Using LAMMPS 22 Jul 2025 with Stillinger-Weber, a series of runs for CdS (zinc blende) was made to locate the share of S replaced by Te that gives a mean nearest-neighbour distance of 2.8027 Å to within 0.0100 Å. Only the settings 0, 25, 50, 75 and 100 % were accessible in the calculations.

Starting at 0 %, the calculation yields 2.5266 Å. Here the opening run sat at a limit of the range and came out too low. The search therefore turns to the remaining side, where 25 % gives 2.5785 Å.

Moving in the same direction but further, to 75 %, yields 2.6601 Å. Still short of the target, the search continues further on at 100 %, where the result is 2.8051 Å. That is close enough to 2.8027 Å, and the search concludes after four runs.